Calculations with LDA in VASP were used to determine the biaxial strain in the (010) plane for which WMo (Cmmm) reaches a minimum optical phonon frequency of 127.5 cm⁻¹, within 2.0 cm⁻¹. Calculations are available only at 0, +1.5, +3 and +4.5 %, so the answer is limited to these settings.

A first calculation at 0 % yields 142.8 cm⁻¹. With the first run at an extreme setting giving too high a value, there was only one way to go, and +3 % was run next, giving 114.1 cm⁻¹. The last two runs, joined by a straight line, suggest roughly +1.6 %, and the nearest setting we could use, +1.5 %, yields 128.3 cm⁻¹. This lies within the tolerance around the target of 127.5 cm⁻¹, so the search ends after three runs.